Median optical transition energy of crystals of two elements: search for a target value

The task is to find which of 12 crystals of two elements has a median optical transition energy of 4.179 eV, within 0.200 eV. The median optical transition energy is calculated for one candidate at a time with PBEsol in VASP. Values of minimum direct gap for each candidate, from earlier calculations, are listed below.

```
candidate    structure  minimum direct gap (eV)
In2S3               Cc                      1.6
LiO           P4_2/mnm                      3.5
CaF2          fluorite                      7.5
BP         zinc blende                      3.4
SiC        zinc blende                      4.4
BAs        zinc blende                      3.2
KO            P4_2/mnm                      1.8
In3Os         P4_2/mnm                      0.7
Al2Te3          I4_1md                      1.8
Y2Se3            P-3m1                      1.5
ZnS             P6_3mc                      2.1
MgSe         rock salt                      2.5
```

In earlier results for crystals of two elements, minimum direct gap and median optical transition energy mostly increase together. Candidates are chosen accordingly. For KO, the first candidate, the calculated median optical transition energy is 8.965 eV. The result exceeds the target. The next candidate has a smaller minimum direct gap: In3Os (0.7 eV), which gives 2.765 eV. Fitting a straight line to the last two points, the target corresponds to a minimum direct gap near 1.0 eV. Y2Se3, at 1.5 eV, is the nearest candidate left and yields 4.258 eV. The result matches the target, which identifies this crystal as the one sought and ends the search.